### Crystals of space group Cmm2 screened for a wanted effective electron mass

We searched 12 crystals of space group Cmm2 for one with an effective electron mass of 0.34 mₑ, within 0.04 mₑ. Each candidate was calculated in turn with PBEsol in VASP. The candidates and their band gap, taken from earlier calculations, are given below.

```json
[
  {"candidate": "Zn3PbSe2S2", "band gap (eV)": 0.7},
  {"candidate": "Al2Ga2SbAs3", "band gap (eV)": 0.4},
  {"candidate": "HfSiGe2O8", "band gap (eV)": 2.3},
  {"candidate": "HfGe2SnO8", "band gap (eV)": 1.8},
  {"candidate": "YScSi3N4O3", "band gap (eV)": 2.5},
  {"candidate": "Sc3In5N8", "band gap (eV)": 0.9},
  {"candidate": "Mg3Zn2BeCd2S8", "band gap (eV)": 2.3},
  {"candidate": "HfSiSn2O8", "band gap (eV)": 2.0},
  {"candidate": "Mg3Zn3Cd2Te8", "band gap (eV)": 1.4},
  {"candidate": "Sc3Al3Ga2N8", "band gap (eV)": 2.6},
  {"candidate": "TiSiSn2O8", "band gap (eV)": 1.9},
  {"candidate": "ZrSn2PbO8", "band gap (eV)": 1.1}
]
```

For crystals of space group Cmm2, earlier results show that the effective electron mass is mostly larger where the band gap is larger. The search made use of this.

For Mg3Zn3Cd2Te8, the first candidate, the effective electron mass is 0.11 mₑ.

The value is too low. The next candidate, HfGe2SnO8, has a larger band gap of 1.8 eV and gives 0.27 mₑ.

A linear estimate places the target near a band gap of 2.0 eV. The closest remaining candidate is HfSiSn2O8, with 2.0 eV, which gives 0.31 mₑ.

Its value matches 0.34 mₑ within the tolerance, so this crystal is the one we looked for.